# Finding the strain along [1-100] under uniaxial stress that gives Bi2Te2Se (R-3m) a set band gap

At which strain along [1-100] under uniaxial stress does Bi2Te2Se (R-3m) reach a band gap of 0.539 eV, within 0.006 eV? r2SCAN+D4 calculations in VASP 6.6.1 answer this. All structures had been relaxed with HSE06+D3 first. Only the settings -1.5, -0.75, 0, +0.75 and +1.5 % are available for runs.

First, at 0 %, the result is 0.497 eV.

Too low, and one run shows no direction, so a second run follows at +0.75 %: 0.459 eV.

A linear estimate puts the target at about -0.83 %, so -0.75 % is next and gives 0.516 eV.

The last two runs, joined by a straight line, point to about -1.36 %. At -1.5 %, the closest available, the result is 0.536 eV.

The result is close enough to 0.539 eV, so the search is complete after four runs.